## Matching a target elastic constant C12 within a set of crystals that contain ruthenium

Here we search for an elastic constant C12 of 160.88 GPa, within 5.00 GPa, among 11 crystals that contain ruthenium. Candidates are calculated one at a time with PBEsol in the unnamed code. From earlier calculations we already know the formation energy of every candidate. Here they are:

```
candidate,structure,formation energy (eV/atom)
TiGaAgRu,I-4m2,-0.248
NiAgRu2,P4/mmm,0.510
NbIrRu2,P4/mmm,-0.331
TiAgRhRu,F-43m,-0.069
VRuSi,half-Heusler,-0.250
Al3NiIrRu,P4mm,-0.779
TiIrRuW,P4mm,-0.183
Ba2RuPbO6,P4/mmm,-1.765
LaRuC,P4/nmm,-0.045
CuAgRu,P3m1,0.342
Al3CoNiRu,P3m1,-0.649
```

Earlier results tell us something useful here: among crystals that contain ruthenium, the elastic constant C12 is mostly higher when the formation energy is higher. The choice of candidates follows this trend.

The first candidate is LaRuC, and its elastic constant C12 comes out as 78.85 GPa. Too low. Next is NiAgRu2, whose formation energy is higher, at 0.510 eV/atom. Its result is 214.40 GPa. Drawing a straight line through the last two points, we expect the target at a formation energy of about 0.291 eV/atom. We pick CuAgRu, whose formation energy of 0.342 eV/atom is nearest, and get 187.16 GPa. The search ends here without a hit. The rule that guided it, combined with what we computed, points to a formation energy somewhere from -0.045 eV/atom to 0.342 eV/atom. There is no untried candidate in that interval, so we stop. For the record, the closest result was the one for CuAgRu, at 187.16 GPa.